The question considered is which of 12 crystals that contain cadmium reaches a volume per atom of 38.0 Å³, with a tolerance of 0.4 Å³. The volume per atom is computed candidate by candidate, with PBEsol in VASP 6.6.1. For every candidate, the mean atomic mass is available in advance, as shown here.

| candidate | mean atomic mass (u) |
|---|---|
| Cd5PbS6 (P3m1) | 80.1 |
| Mg8ZnCdO10 (C2/m) | 26.6 |
| Cd2Sn2Te3Se (C2/m) | 115.5 |
| MgCd6Hg5Te6S6 (P31m) | 110.8 |
| ZnCd2S3 (P3m1) | 64.4 |
| Mg6InCd (P-6m2) | 46.6 |
| Mg2ZnCdTeSO2 (Pm) | 52.3 |
| SrCd2P2 (P-3m1) | 74.9 |
| Cd2PbTe3 (Imm2) | 135.8 |
| Mg2CdSe2S (Imm2) | 58.5 |
| CdAu2GeSe4 (Amm2) | 111.9 |
| Y6AlGaCd2S14 (P3) | 54.3 |

The choice of candidate is guided by earlier results for crystals that contain cadmium: where the mean atomic mass is higher, the volume per atom is mostly larger as well.

The first calculation, for Y6AlGaCd2S14, yields 20.4 Å³. Since the result is below target, Cd2PbTe3 is chosen for its higher mean atomic mass of 135.8 u. It gives 38.0 Å³. This value lies within the tolerance, which identifies the crystal sought. The search stops after two runs.